The task is to find out at which strain along [0001] under uniaxial stress the volume per atom of CoNiSi4 (R-3m) equals 12.993 Å³, within 0.010 Å³, using calculations with rev-vdW-DF2 in VASP. We can only run the calculations at the following settings: -1.5, 0, +1.5 and +3 %. Values in between are not available.

The first run, at 0 %, gives 12.902 Å³. The value so far is too low. Since stretching a crystal usually gives it more volume, the next run uses +3 %, and it gives 13.091 Å³. The linear estimate from the last two runs is about +1.4 %. The closest setting we can use is +1.5 %, which gives 12.997 Å³. Good, that lies within the tolerance of the target value. The search ends here.

The table below lists every run described above, in the order in which it was made.

```
strain (%)  volume per atom (Å³)
0                         12.902
3                         13.091
1.5                       12.997
```